# Finding a wanted effective hole mass among crystals that contain iodine

Which of 9 crystals that contain iodine has an effective hole mass of 1.184 mₑ, within 0.050 mₑ? I calculate the effective hole mass with r2SCAN in GPAW, one candidate at a time.

For each candidate, the minimum direct gap is known from earlier calculations and is given here.

```
candidate,structure,minimum direct gap (eV)
Li2HgI4,I-4,2.526
Cs3I2Br,I4/mmm,4.436
Cs2HI,P4/mbm,3.395
CsPbI2Br,P4/mmm,1.687
TlI,zinc blende,3.099
CsICl2,R-3m,2.792
TlGeI3,cubic perovskite,0.340
TlGeI3,R3m,1.090
NaI,rock salt,4.449
```

I choose the next candidate using a trend from earlier results: in crystals that contain iodine, a larger minimum direct gap mostly comes with a larger effective hole mass. First I calculate CsPbI2Br, which gives 0.156 mₑ. Too low, so the next candidate should have a larger minimum direct gap. I pick TlI, with 3.099 eV, which gives 1.196 mₑ. TlI meets the target with 1.196 mₑ, after two runs.